# Which biaxial strain in the (001) plane brings Si3Ge2C (Imm2) to the target volume per atom?

At which biaxial strain in the (001) plane does the volume per atom of Si3Ge2C (Imm2) come to 17.241 Å³, within 0.040 Å³? We answer this with PBEsol calculations in GPAW 26.7.0. The settings we can compute are limited to 0, +1.5, +3 and +4.5 %.

We start at 0 %, which gives 16.948 Å³. So far the result is too low. We know that stretching a crystal usually gives it more volume, and that points the search toward +3 %. The run with +3 % gave 17.516 Å³. A linear estimate based on the last two runs gives about +1.5 %. The closest available choice is +1.5 %, which yields 17.236 Å³. That is inside the tolerance for a target of 17.241 Å³, so we stop after three runs.